The target is a density of 10.938 g/cm³ for SnPbBi2 (R3m). A deviation of up to 0.060 g/cm³ is acceptable. We change the pressure and calculate with LDA in VASP. Only the following settings can be chosen for a run: 0, 2, 4 and 6 GPa.

We begin at 0 GPa. The first run gives 9.856 g/cm³. The current value is too low. Here the physics helps, since pressure raises the density. The next setting is therefore 2 GPa. It gives 10.243 g/cm³.

From the last two runs, a linear estimate gives about 5.6 GPa. The nearest available setting is 6 GPa. It yields 10.973 g/cm³. This is within the tolerance. So the search stops here.